This search looks for the biaxial strain in the (0001) plane that brings the volume per atom of NbAu2 (P6/mmm) to 16.8 Å³. A deviation of up to 0.1 Å³ is accepted. All runs use PBEsol in Quantum ESPRESSO. The set of possible settings was limited to 0, +1, +2 and +3 %.

At +3 %, the calculation yields 17.6 Å³. The value obtained so far is too high. Since stretching a crystal usually gives it more volume, the search moves to +1 %. This run gives 17.1 Å³. A linear estimate from the last two points puts the target near -0.2 %. We run at 0 %, the closest setting available. The result is 16.8 Å³. This is close enough to the target value of 16.8 Å³. The search therefore ends.